Among 12 crystals of space group R3, one with a band gap of 1.19 eV within 0.10 eV is sought. Each candidate is calculated separately using PBEsol in SIESTA. The geometries were taken from earlier relaxations with PBE.

Each candidate is listed below with its known mean atomic mass.

| candidate | mean atomic mass (u) |
|---|---|
| Li2TaNbO6 | 38.37 |
| Na2TiWO6 | 37.37 |
| Ta3Co3RuGe | 111.67 |
| Co3Ni3RuGe | 65.82 |
| NaTaAgSbO6 | 52.96 |
| BaCdSn2O6 | 58.32 |
| Co4Si3Ge | 49.08 |
| Mg2Zn2GeSn3O12 | 40.01 |
| MgZnGe2O6 | 33.09 |
| ScAl2InO6 | 30.97 |
| Hf3Si3N8 | 52.27 |
| CaCdSn2O6 | 48.59 |

The choice was guided by earlier results for crystals of space group R3, in which a higher mean atomic mass mostly comes with a smaller band gap.

Co3Ni3RuGe is calculated first. Its band gap is 0.00 eV.

Too low a value calls for a lower mean atomic mass. The next candidate, CaCdSn2O6 with 48.59 u, gives 1.62 eV.

A straight line through the last two results puts the target at a mean atomic mass of about 53.16 u. Of the candidates left, NaTaAgSbO6 comes nearest, with 52.96 u, and it gives 1.69 eV.

Contrary to the rule of thumb, NaTaAgSbO6 gives a value further from the target, so mean atomic mass is not the only factor. Because the result is too high, BaCdSn2O6 is calculated next, as its mean atomic mass of 58.32 u is higher. It gives 1.13 eV.

The result matches the target of 1.19 eV, so this is the crystal sought. The search took four runs.